Choosing the biaxial strain in the (0001) plane that gives HfVPtTe6 (P3m1) its target mean nearest-neighbour distance

Find the biaxial strain in the (0001) plane that brings the mean nearest-neighbour distance of HfVPtTe6 (P3m1) to 2.7667 Å within 0.0008 Å. Calculations use PBE+D3(BJ) in VASP. Only -0.75, 0, +0.75 and +1.5 % may be used as settings for the runs.

The first run, at 0 %, gives 2.7560 Å. The value so far is too low. Since stretching a crystal usually moves its atoms apart, the next setting to try is +1.5 %, which gives 2.7666 Å. That lies within the tolerance, and the search is complete after two runs.